**Choosing the biaxial strain in the (001) plane that gives GaSb (zinc blende) a target mean nearest-neighbour distance**

We search for the biaxial strain in the (001) plane that gives GaSb (zinc blende) a mean nearest-neighbour distance of 2.660 Å within 0.002 Å. The mean nearest-neighbour distance is calculated with r2SCAN in GPAW. Only the settings -2, 0, +1 and +2 % are available for calculation.

At +2 %, the first run yields 2.671 Å. The search has so far given a value that is too high. We used the fact that stretching a crystal usually moves its atoms apart to choose the next setting. That setting is 0 %. The result is 2.651 Å. A linear estimate gives about +0.9 %. The nearest setting that can be used is +1 %. It gives 2.661 Å. This is within the tolerance. The search is complete.